Among 10 crystals of three elements, one with a maximum instantaneous d-shell moment of 3.1 μB, within 0.1 μB, is sought. Calculations use PBEsol+DMFT in w2dynamics, for one candidate at a time. The crystal structures had been relaxed with PBEsol before these calculations. DMFT describes the paramagnet at 600 K. For each candidate, the maximum lasting d-shell moment is known from earlier work. The table collects these results.

| candidate | structure | max. lasting moment of a d shell (μB) |
|---|---|---|
| Fe3GePb2 | P-6m2 | 1.422 |
| CrSbO3 | R3c | 2.894 |
| Sc2CuO4 | I4/mmm | 0.225 |
| Co2NiIr | P4/mmm | 0.731 |
| Fe6Ge2C | P-62m | 1.516 |
| Al3Fe2Ni3 | Amm2 | 2.278 |
| Fe2NiPd5 | I4/mmm | 2.941 |
| Mn3GaCo4 | P4/mmm | 3.295 |
| Ti3NiS6 | R-3 | 0.252 |
| Mn3CdGe2 | P6/mmm | 2.428 |

Among crystals of three elements, earlier results link a larger maximum lasting d-shell moment to a larger maximum instantaneous d-shell moment in most cases. This guides the search.

The search begins with Fe6Ge2C, which gives a maximum instantaneous d-shell moment of 2.1 μB. The result is too low. We turn to a larger maximum lasting d-shell moment and choose CrSbO3 (2.894 μB). It yields 3.0 μB. This is the crystal that was looked for. The search took two runs.